Here is how I looked for the strain along [001] under uniaxial stress that brings the volume per atom of Si8GeC7 (Pm) to 11.703 Å³, within 0.008 Å³. All runs used PBE in the unnamed plane-wave code. Only 0, +0.75, +1.5 and +2.25 % are available as settings for these runs.

Starting at 0 %, the calculation gave 11.543 Å³. With the current value too low, and given that stretching a crystal usually gives it more volume, the sensible next step was +0.75 %. It produced 11.595 Å³. A linear estimate from the last two runs gives about +2.31 %. Running at +2.25 %, the nearest setting available, gave 11.703 Å³. This lands close enough to the target of 11.703 Å³, and the search ended after three runs.